### Screening crystals that contain oxygen by minimum direct gap

Among 14 crystals that contain oxygen, one with a minimum direct gap of 2.375 eV within 0.200 eV is the goal. We compute the minimum direct gap candidate by candidate with SCAN in VASP. The structures we use had previously been relaxed with a different method, LDA. We already know the mean atomic mass of every candidate and list it below.

| candidate | structure | mean atomic mass (u) |
|---|---|---|
| CaHfO2F2 | R3m | 48.1 |
| Ca2TiSnO6 | I4/m | 34.3 |
| Al3GaO6 | R3 | 24.7 |
| ScInO3 | R3c | 41.6 |
| Ba2ZrTiO6 | P4/mmm | 51.0 |
| SiO2 | P3_221 | 20.0 |
| Sc4ZrHfSi2O14 | Cm | 33.2 |
| LiAlO2 | R-3m | 16.5 |
| ZrHfIn4Si2O14 | Cm | 45.9 |
| YClO | P4/nmm | 46.8 |
| Zr3HfO8 | Pmm2 | 48.3 |
| AlGaO3 | C2/m | 28.9 |
| HfTi2Pb3O9 | Cmmm | 69.3 |
| Sr2TiSnO6 | I4/m | 43.8 |

For crystals that contain oxygen, earlier results link a higher mean atomic mass to a smaller minimum direct gap in most cases, and the search relies on this link.

1. First in line is Zr3HfO8, with a calculated minimum direct gap of 4.807 eV.
2. To bring the result down, the next candidate is HfTi2Pb3O9, whose mean atomic mass of 69.3 u is higher. It gives 2.508 eV.

With this result, the search has found the crystal it looks for.